Calculations with HSE06, done in Quantum ESPRESSO 7.5, are used to find the thickness of a hydrogen-capped film with (110) faces at which the electron affinity of Si (diamond) comes to 3.300 eV, within a tolerance of 0.040 eV. These calculations start from structures that had already been relaxed with PBEsol. For reference, the available settings are 3.8, 5.8, 7.7 and 9.6 Å, and no others.

The first run, at 5.8 Å, gives 3.102 eV. Since the result is too low and the direction is not yet known, the next run is at 3.8 Å. It yields 2.671 eV. The value moved away from the target. We therefore turn to 7.7 Å, on the other side, which gives 3.299 eV. This lies within the tolerance, so the search ends after three runs.